The question is at which pressure the minimum direct gap of ZnIn2SnO6 (P-6m2) comes to 0.28 eV, within 0.01 eV. It was answered by calculations with HSE06 using VASP 6.6.1. Prior to these calculations, the structures were relaxed with r2SCAN. The settings available for the runs are limited to 0, 5, 10 and 15 GPa.

Initially, a value of 0.20 eV was obtained at 0 GPa. Since the first run, at the outermost setting, gave too low a value, only one direction was left open. Accordingly, 10 GPa was examined next, and 0.33 eV was obtained. A straight line through the last two runs reaches the target at about 6.2 GPa. The nearest available setting, 5 GPa, gave 0.28 eV. As this falls within the tolerance, no further settings were examined.